### Finding the thickness of a film with (110) faces that gives SrB6 (Pm-3m) the wanted mean nearest-neighbour distance

This page tracks a search: what thickness of a film with (110) faces brings the mean nearest-neighbour distance of SrB6 (Pm-3m) to 1.876 Å, to within 0.001 Å? The calculations use PBEsol in VASP. Only 5.9, 8.9, 11.8 and 14.8 Å are available as settings for the runs.

We start at 5.9 Å and get 1.854 Å. We begin at the edge of the range and get a value that is too low. This leaves one direction open, so we continue with 11.8 Å and obtain 1.873 Å. The direction is right but the step falls short. A run at 14.8 Å gives 1.877 Å. With this result inside the tolerance, the search is complete.